### Finding the biaxial strain in the (0001) plane at which La2Cu2SnPb (P-6m2) reaches a target strain normal to the plane

Which biaxial strain in the (0001) plane gives La2Cu2SnPb (P-6m2) a strain normal to the plane of -1.7 %? We accept results within 0.2 %. The calculations use VASP 6.6.1 with r2SCAN. Only a fixed set of settings can be used. These are -1.6, -0.8, +0.8 and +1.6 %.

We start at +0.8 %. The result is -0.8 %. So far the result is too high. Because a crystal that is stretched in a plane usually gets thinner across it, the next setting is +1.6 %. It gives -1.6 %. The result lies within the tolerance of the target value. We stop.